# Finding a crystal with a set band gap among crystals of space group R-3c

The task is to find, among 12 crystals of space group R-3c, a crystal whose band gap is 5.78 eV to within 0.20 eV. Each candidate is calculated separately using GPAW with r2SCAN. The starting point was a set of structures relaxed earlier with PBE.

The following table lists the known mean atomic mass for each candidate.

\begin{tabular}{lr}
\hline
candidate & mean atomic mass (u) \\
\hline
YAlO3 & 33 \\
AlF3 & 21 \\
GaBO3 & 26 \\
CuIrO3 & 61 \\
AlInO3 & 38 \\
LiBiSe3 & 91 \\
In2Se3 & 93 \\
FeF3 & 28 \\
LuAlO3 & 50 \\
Ga2O3 & 37 \\
LiBiS3 & 62 \\
LiBiO3 & 53 \\
\hline
\end{tabular}

Earlier results for crystals of space group R-3c indicate that the band gap tends to be smaller when the mean atomic mass is higher, so I chose candidates with this in mind. The first calculation, for LiBiS3, gives 0.00 eV. Since the result is too low, I moved to AlF3, whose mean atomic mass is lower at 21 u. The result is 8.59 eV. From a linear estimate over the last two runs, the mean atomic mass should be about 34 u. The closest remaining candidate is YAlO3 at 33 u, which gives 5.66 eV. With this result, I have found the crystal I was looking for, after three runs.